Here the question was which of 10 crystals that contain iodine reaches an effective hole mass of 2.58 mₑ, to within 0.07 mₑ. The candidates were done one after another with LDA in VASP 6.6.1.

Here is the minimum direct gap of each candidate, taken from earlier calculations:

| candidate | minimum direct gap (eV) |
|---|---|
| BaHI (P4/nmm) | 2.21 |
| Cs2ICl (R-3m) | 3.84 |
| RbPbI2Br (Pmmm) | 1.94 |
| Tl2IBr (P4/mmm) | 1.09 |
| CsPb2I5 (I4/mcm) | 1.85 |
| Sr2IBr3 (P-6m2) | 2.92 |
| RbKIBr (R3m) | 3.66 |
| Mg2IBr3 (P-6m2) | 1.50 |
| Ca2IBr3 (P-6m2) | 3.04 |
| CuI (P3m1) | 1.59 |

Earlier results for crystals that contain iodine show that those with a larger minimum direct gap mostly have a larger effective hole mass. That gives a sensible way to choose which candidate to try.

For the first run I took Mg2IBr3, and the result is 1.67 mₑ. The result is below the target. I therefore moved to a crystal with a larger minimum direct gap, namely Sr2IBr3 (2.92 eV), which gives 2.56 mₑ. This crystal is the answer, since its result is within the tolerance of the target.